In this example, the question is at which biaxial strain in the (100) plane the maximum zone-centre phonon frequency without LO shift of NiRuSi2 (P2_1) reaches 427 cm⁻¹, within 1 cm⁻¹. To answer it, we run calculations with PET-OMat-S in UPET. In this tutorial, the only settings we can run are -0.8, 0, +0.8 and +1.6 %.

Starting at 0 %, the result is 431 cm⁻¹.
This value is above the target, and one point alone does not show the direction to move. A second run at -0.8 % gives 435 cm⁻¹.
Using a straight line through the two latest results, the estimate is about +0.80 %. The closest setting we can use is +0.8 %, and it yields 427 cm⁻¹.
This meets the target of 427 cm⁻¹: at +0.8 %, the result is 427 cm⁻¹, found after three runs in total.

To keep track of what we did, the next table gathers each run in the order it was made.

| strain (%) | max. phonon at Γ, no LO shift (cm⁻¹) |
|---|---|
| 0 | 431 |
| -0.8 | 435 |
| 0.8 | 427 |